A prescribed density for TiNbN2 (P4/mmm) and the share of N replaced by C required to reach it

For TiNbN2 (P4/mmm), the share of N replaced by C is sought at which the density amounts to 6.498 g/cm³, with a tolerance of 0.030 g/cm³. Calculations with PBEsol in VASP serve to find it. The settings open to calculation are restricted to 0, 25, 50, 75 and 100 %.

A value of 6.900 g/cm³ results from the first run, at 25 %. The value obtained is too high. To establish which way to go, a further run is carried out at 0 %, which yields 7.040 g/cm³. If the last two runs are joined by a straight line, the target is reached at about 97 %. The nearest setting that can be used is 100 %, where the value is 6.517 g/cm³. The deviation from the target of 6.498 g/cm³ is within the tolerance, so the search stops here, after three runs in all.

For reference, the runs are summarised below in the sequence in which they were made.

| share replaced (%) | density (g/cm³) |
|---|---|
| 25 | 6.900 |
| 0 | 7.040 |
| 100 | 6.517 |